Candidate by candidate, PBE calculations in GPAW test 11 films that contain magnesium for an ionisation energy within 0.080 eV of 4.692 eV.

From earlier calculations, the band gap of each candidate is known. The values are as follows.

```
candidate        crystal structure                     film  band gap (eV)
MgSe(110)                rock salt                    9.7 Å            0.8
MgCdTe2(11-20)                P3m1                    7.0 Å            2.1
CsMgCl3(11-20)                   –   7 Å, Cl at the surface            4.8
SrMg2N2(11-20)               P-3m1                    3.6 Å            0.5
MgGeN2(100)                 Pna2_1                   11.1 Å            1.3
MgSiN2(110)                  I-42d                    9.8 Å            2.6
MgTiCu2O4(010)                C2/m                    7.6 Å            0.5
LiMgH3(11-20)                  R3c                    9.9 Å            3.0
MgSnO3(0001)                     –  10 Å, Mg at the surface            2.8
CsMgICl2(11-20)                  –    7 Å, I at the surface            3.5
MgTiO3(001)                   C2/m                   17.8 Å            2.2
```

Earlier data on films that contain magnesium suggest that the band gap and the ionisation energy rise together: a larger band gap mostly comes with a higher ionisation energy. The choice of candidates follows this. For LiMgH3(11-20), the first candidate, the calculation returns 5.402 eV. That is too high, so we pick a crystal with a smaller band gap: MgTiO3(001), with 2.2 eV. It gives 7.993 eV. The result for MgTiO3(001) moves away from the target, against the rule of thumb, so the band gap is not all that counts. The search continues. To bring the value down, we try MgTiCu2O4(010), with a band gap of 0.5 eV, which is smaller. It returns 4.658 eV. This crystal fits the target, and the search finishes after three runs.